The target is a mean nearest-neighbour distance of 2.518 Å for PtSnSeS3 (P3m1), with a tolerance of 0.001 Å. The setting varied is biaxial strain in the (0001) plane, and each point is calculated with PBE+D3(BJ) in GPAW. Calculations are available only at -0.8, 0, +0.8 and +1.6 %.

Starting from 0 % gives 2.511 Å. Because stretching a crystal usually moves its atoms apart, a value that is too low points to +0.8 % as the next setting. That run gives 2.518 Å. That matches the target of 2.518 Å within the tolerance, and the search stops here.